Which of 11 crystals of space group P4/mmm has a Debye temperature of 586 K, within 20 K? To answer this, I calculated the Debye temperature of one candidate after another with PET-MAD-S 1.6 in UPET.

For all candidates, the mean atomic mass is known beforehand. The values are listed below.

<table>
<tr><th>candidate</th><th>mean atomic mass (u)</th></tr>
<tr><td>NaAgICl</td><td>73.3</td></tr>
<tr><td>In2Ru</td><td>110.2</td></tr>
<tr><td>NaSc2AgTe2Se2</td><td>79.2</td></tr>
<tr><td>CsGeI2Cl</td><td>99.0</td></tr>
<tr><td>TiTaAl2</td><td>70.7</td></tr>
<tr><td>Ba2SbI</td><td>130.8</td></tr>
<tr><td>YGaN2</td><td>46.7</td></tr>
<tr><td>RbNaMg2F6</td><td>27.1</td></tr>
<tr><td>GaInN2</td><td>53.1</td></tr>
<tr><td>TlPt5Pb</td><td>198.1</td></tr>
<tr><td>LiBi</td><td>108.0</td></tr>
</table>

For crystals of space group P4/mmm, earlier calculations show that the Debye temperature mostly falls as the mean atomic mass rises: a higher mean atomic mass usually comes with a lower Debye temperature. This guided my choice.

Starting with YGaN2, I obtain 624 K. To bring the result down, I turned to GaInN2, which has a higher mean atomic mass of 53.1 u. Its result is 582 K. The search therefore ends here, with this crystal as the one sought.